The pressure at which the density of ZrB2 (P6/mmm) reaches 6.128 g/cm³, within 0.010 g/cm³, was sought by calculations at the r2SCAN level with the unnamed code. For this search, computations are limited to the settings 0, 2.5, 5 and 10 GPa.

At 0 GPa, a value of 6.074 g/cm³ was obtained in the first run. A value that is too low has been obtained up to this point. Since pressure raises the density, the setting 5 GPa is selected next, and the result is 6.195 g/cm³. The last two results, joined by a straight line, place the target at about 2.2 GPa. At 2.5 GPa, the nearest setting available, 6.135 g/cm³ was obtained. This lies within the tolerance, and the search is ended.

The complete sequence of runs is given in the following table.

\begin{tabular}{lr}
\hline
pressure (GPa) & density (g/cm³) \\
\hline
0 & 6.074 \\
5 & 6.195 \\
2.5 & 6.135 \\
\hline
\end{tabular}